Search among crystals of space group P-4m2 for a crystal with a prescribed maximum zone-centre phonon frequency without LO shift

To find a crystal among 10 crystals of space group P-4m2 with a maximum zone-centre phonon frequency without LO shift of 674 cm⁻¹ (within 20 cm⁻¹), candidates were calculated one after another at the optB88-vdW level using CP2K 2026.2.

The following table collects the volumes per atom of the candidates, which are known from earlier calculations.

```
candidate  volume per atom (Å³)
Cd2TeSe                    33.1
ZnSnSb2                    33.4
Pt2NCl                     15.9
YGaN2                      15.0
GaIn5As6                   29.1
Pt2BrN                     17.2
GePb2C                     26.4
GaBAs2                     18.8
LiInSe2                    26.7
Ga2SbAs                    27.3
```

The choice among the candidates is guided by earlier results for crystals of space group P-4m2, in which a larger volume per atom mostly came with a lower maximum zone-centre phonon frequency without LO shift. We began with Pt2BrN, whose maximum zone-centre phonon frequency without LO shift comes out as 644 cm⁻¹. With the result below the target, we turned to Pt2NCl, whose volume per atom of 15.9 Å³ is smaller, and found 686 cm⁻¹. This crystal is therefore the one that was looked for, and the search ends after two runs.